## Finding a target band gap among crystals of space group Cm

Target: a band gap of 4.33 eV ± 0.20 eV, among 11 crystals of space group Cm. Each band gap is calculated individually with HSE06@PBE in GPAW. Before these calculations, all structures had been relaxed with PBE. For all candidates, the mean atomic mass is known in advance:

```
candidate	mean atomic mass (u)
AlGa3As3P	61
Cd5Te4Se	115
ZnGeSn2O4	55
Ba3SrBr4O2	85
Al2GaIn2P5	51
Zn3Be3Se2S4	42
Ge3TeSeS	76
Ga2SiGeO7	32
Al6As5P	47
SbAs3Te5Se	106
MgBeO2	16
```

For crystals of space group Cm, earlier results link a higher mean atomic mass to a smaller band gap in most cases. This trend guides which candidate is tried next.

The search begins with Zn3Be3Se2S4, whose band gap is 3.95 eV. The value falls short. Ga2SiGeO7, with a lower mean atomic mass of 32 u, is tried next and gives 4.23 eV. This is the crystal the search was looking for.